## Which pressure gives CaO (rock salt) the wanted lattice parameter a

The target was a lattice parameter a of 4.627 Å for CaO (rock salt), within 0.008 Å, reached by varying the pressure. The calculations used LDA in VASP. Runs were possible only at 0, 4, 8, 12 and 16 GPa.

The search started at 0 GPa, which gave 4.709 Å. The last value came out too high. As pressure usually shortens the lattice parameters, the appropriate side was clear, and 8 GPa produced 4.624 Å.

This was close enough to 4.627 Å to end the search. In total it took two runs. By interpolation, the exact target of 4.627 Å lay at about 7.72 GPa.